# Finding the share of Sn replaced by Si that gives SnS2 (I-42d) its wanted density

This search asks at which share of Sn replaced by Si SnS2 (I-42d) reaches a density of 2.58 g/cm³, within 0.05 g/cm³. VASP 6.6.1 with PBE supplies the values. Only the settings 0, 25, 50, 75 and 100 % are available for a run, and the search stays within them.

The search begins at 100 %, which gives 2.21 g/cm³. The search starts at the end of the available range, but the value there is too low. As a result, every remaining candidate lies on one side, and 50 % comes next. It yields 2.85 g/cm³.

The last two runs, joined by a straight line, point to about 71 %. At 75 %, the nearest available setting, we find 2.55 g/cm³. This meets the target of 2.58 g/cm³ within the tolerance, after three runs in total.